Locating the strain along [0001] under uniaxial stress at which ScGaCu2O4 (P-3m1) attains a given mean nearest-neighbour distance

For ScGaCu2O4 (P-3m1), the question is which strain along [0001] under uniaxial stress brings the mean nearest-neighbour distance to 1.9186 Å, within 0.0020 Å. This is answered by calculations with MACE-MPA-0 in MACE 0.3.16. Runs are limited to -1.6, -0.8, 0, +0.8 and +1.6 %, and no intermediate settings are available.

Starting at −0.8 %, we obtain 1.9109 Å. So far the value is too low. It is known that stretching a crystal usually moves its atoms apart. The search therefore moves to +0.8 %, which gives 1.9272 Å. Drawing a straight line through the two most recent points gives about −0.04 % for the target. The closest setting we can use is 0 %, and it yields 1.9189 Å. The deviation from the target is now within the tolerance. In all, three runs were made.